A screen of crystals that contain titanium by effective electron mass

Among 10 crystals that contain titanium, the question is which has an effective electron mass of 0.33 mₑ, within 0.05 mₑ. To answer it, candidates are calculated in turn with vdW-DF-cx in SIESTA 5.4.2.

Values of the band gap for all candidates, known from earlier calculations, are given here.

```
candidate,structure,band gap (eV)
TiHgCl2O2,Pmm2,2.0
BaSrHfTiO6,F-43m,2.5
TiO2,P6_222,3.5
Li4ZrTiO6,C2,2.9
Hf3TiO8,I-42m,3.4
Hf2TiSi3C6,P31m,1.1
TiZnCu2S4,I-42m,0.7
BaSrTi2O6,Pmm2,1.8
TiCdCl2O2,Pmm2,2.1
TiGe2O6,C222,3.8
```

Earlier data on crystals that contain titanium show a tendency that helps here. Those with a larger band gap mostly also have a larger effective electron mass, and the next candidate is chosen accordingly.

For TiGe2O6, the first candidate, the calculated effective electron mass is 1.71 mₑ. That is too high, so the next candidate has a smaller band gap: BaSrTi2O6, with 1.8 eV. It gives 0.57 mₑ. A straight line through the last two results puts the target at a band gap of about 1.4 eV. Of the candidates left, Hf2TiSi3C6 comes nearest (1.1 eV), and it gives 0.33 mₑ. This crystal is the one that was looked for, so the search ends here.